### Tuning the Poisson's ratio of LuS (rock salt) by share of S replaced by Se

The question is at what share of S replaced by Se the Poisson's ratio of LuS (rock salt) reaches 0.3312, to within 0.0020. It is answered by calculations with PET-MAD-S 1.6 in UPET. Worth bearing in mind that runs are limited to 0, 25, 50, 75 and 100 %.

The first run, at 50 %, gives 0.3025. Too low so far. A second run at 25 % is needed to see which way to move. Result: 0.2928. Wrong direction. Going to the other side, at 75 %, gives 0.3175. The value moved towards the target without reaching it, so we go further, to 100 %, and get 0.3307. Inside the tolerance, so no further runs are needed. Four runs in all.